At what biaxial strain in the (001) plane is the band gap of Ba2SnO4 (I4/mmm) equal to 2.46 eV, within 0.02 eV? We answer with PBEsol runs in VASP. Only the settings -1.5, 0, +1.5 and +3 % can be used for runs.

Run 1, at 0 %, gives 2.68 eV. This is too high, and one run cannot show which way to go, so a second run is made at +1.5 %. It gives 2.56 eV. A linear estimate gives about +2.8 %. The nearest setting that can be run is +3 %. It gives 2.45 eV. This is within the tolerance, and the search stops here, after three runs.

All runs described above appear in the table below, in the sequence in which they were carried out.

| strain (%) | band gap (eV) |
|---|---|
| 0 | 2.68 |
| 1.5 | 2.56 |
| 3 | 2.45 |